Screening crystals of space group I-4m2 for a chosen value of minimum direct gap

The question is which of 13 crystals of space group I-4m2 reaches a minimum direct gap of 3.2 eV within 0.1 eV. Each candidate gets its own PBEsol calculation in VASP. From earlier calculations I already have the mean nearest-neighbour distance for every candidate, listed below.

| candidate | mean nearest-neighbour distance (Å) |
|---|---|
| Sc3Ti2N3O4 | 1.9735 |
| Ga2InAsP2 | 2.4175 |
| YNbSiGeO8 | 1.7675 |
| YGa2InN4 | 2.0621 |
| Zn3Hg2SeS4 | 2.4083 |
| AlGa4Sb5 | 2.6512 |
| Lu2AsPO8 | 1.7270 |
| LaTi2TaO8 | 1.8807 |
| Be2CdS3 | 2.1834 |
| Al2InP3 | 2.4014 |
| ScNbSi2O8 | 1.7038 |
| Al5As4P | 2.4359 |
| LaV2InO8 | 1.8144 |

Among crystals of space group I-4m2, a larger mean nearest-neighbour distance has mostly gone with a smaller minimum direct gap in earlier results, so I let that guide which candidate to try.

The first run, on Zn3Hg2SeS4, gives 0.3 eV. The value falls short, so the next candidate is Lu2AsPO8, with the smaller mean nearest-neighbour distance of 1.7270 Å. I get 4.2 eV. Going by a straight line through the last two results, the target lies near a mean nearest-neighbour distance of 1.9017 Å. The closest remaining candidate is LaTi2TaO8, at 1.8807 Å, which gives 2.7 eV. Drawing a straight line through the two most recent results, the target corresponds to a mean nearest-neighbour distance of roughly 1.8295 Å. Of the candidates left, LaV2InO8 (1.8144 Å) is nearest, and its result is 2.4 eV. The result for LaV2InO8 moved away from the target, against the rule of thumb, so the mean nearest-neighbour distance is not all that counts. I continue the search. To bring the value up I go to a smaller mean nearest-neighbour distance: YNbSiGeO8 at 1.7675 Å gives 3.1 eV. That matches the target of 3.2 eV, so the search ends here after five runs.